For InSb (zinc blende), which pressure gives a lattice parameter a of 6.3896 Å, to within 0.0300 Å? Calculations with PBE, run in VASP, will tell us. Calculations are possible at 0, 2, 4 and 8 GPa, but not at any setting in between.

At 2 GPa, the first calculation gives 6.5298 Å.

Our value is too high. It is known that pressure usually shortens the lattice parameters, so the search continues with 8 GPa. This gives 6.3087 Å.

From a straight line through the two most recent points, the target lies near 5.8 GPa. At 4 GPa, the nearest available setting, the result is 6.4442 Å.

Between 4 GPa and 8 GPa the result passes through 6.3896 Å, but neither setting gives a value within the tolerance. The nearer one is 4 GPa, with 6.4442 Å. On a straight line between the two results, the target would sit at approximately 5.6 GPa.